### Looking through films that contain lead for a given ionisation energy

We look among 8 films that contain lead for one with an ionisation energy of 4.69 eV, within 0.02 eV. The ionisation energy is calculated with TPSS in VASP, one candidate after another. These calculations start from structures relaxed with PBEsol, not with the method used for the properties themselves. The following table gives the band gap for each candidate. All values come from earlier calculations.

```json
[
  {"candidate": "PbS(001)", "crystal structure": "rock salt", "film": "14.8 Å", "band gap (eV)": 0.78},
  {"candidate": "Pb3SeS2(10-10)", "crystal structure": "P-3m1", "film": "14.6 Å", "band gap (eV)": 0.80},
  {"candidate": "SnPbSeS(11-20)", "crystal structure": "R3m", "film": "8.4 Å", "band gap (eV)": 1.01},
  {"candidate": "BaSn2PbS4(010)", "crystal structure": "–", "film": "12 Å, Pb at the surface", "band gap (eV)": 1.88},
  {"candidate": "BaSnPbO4(001)", "crystal structure": "–", "film": "13 Å, Pb at the surface", "band gap (eV)": 2.43},
  {"candidate": "CaPbTe2(11-20)", "crystal structure": "R-3m", "film": "9.0 Å", "band gap (eV)": 1.54},
  {"candidate": "Pb2SeS(11-20)", "crystal structure": "P3m1", "film": "10.4 Å", "band gap (eV)": 0.49},
  {"candidate": "PbTe(001)", "crystal structure": "rock salt", "film": "9.7 Å", "band gap (eV)": 0.89}
]
```

The search is guided by a trend seen in earlier results for films that contain lead, namely that those with a larger band gap mostly also have a higher ionisation energy. Our first calculation is for SnPbSeS(11-20), and the result is 4.43 eV. Since the value is too low, we choose CaPbTe2(11-20), which has a larger band gap of 1.54 eV. The calculation yields 4.67 eV. Since the result falls within the tolerance, the search ends with this crystal.